For BaSrCa2Ti4O12 (I4/mmm) we set out to find the biaxial strain in the (001) plane at which its band gap reaches 2.204 eV, within 0.008 eV, by calculation with r2SCAN in the unnamed plane-wave code. Only the settings 0, +1, +2 and +3 % were available for runs, and no values between them have been computed.

At 0 %, the first calculation returned 2.264 eV.

Since the first result was too high and had come from a setting at the edge of the range, every remaining candidate lay on a single side of it. The search moved to +1 %, and this run gave 2.207 eV.

That is close enough to the target of 2.204 eV, and no further runs were needed.